Volume per atom of Pb5Te2Se3 (R-3m) as a function of biaxial strain in the (0001) plane

Calculations with PET-OMat-S in UPET 0.3.1 were used to determine the biaxial strain in the (0001) plane at which the volume per atom of Pb5Te2Se3 (R-3m) reaches 31.91 Å³, within 0.03 Å³. No settings other than -2.4, -1.6, -0.8 and 0 % were considered in the calculations.

The value obtained in the first run, at 0 %, is 32.12 Å³. The next run used -1.6 %, which gave 31.68 Å³. This setting was chosen on the side indicated by physics, since stretching a crystal usually gives it more volume and the preceding value was too high. The last two runs, joined by a straight line, place the target at about -0.76 %. At -0.8 %, the nearest setting available, 31.92 Å³ is obtained. This value lies within the tolerance, so the search was concluded after three runs.

The runs are summarized in the following table in the order in which they were made.

| strain (%) | volume per atom (Å³) |
|---|---|
| 0 | 32.12 |
| -1.6 | 31.68 |
| -0.8 | 31.92 |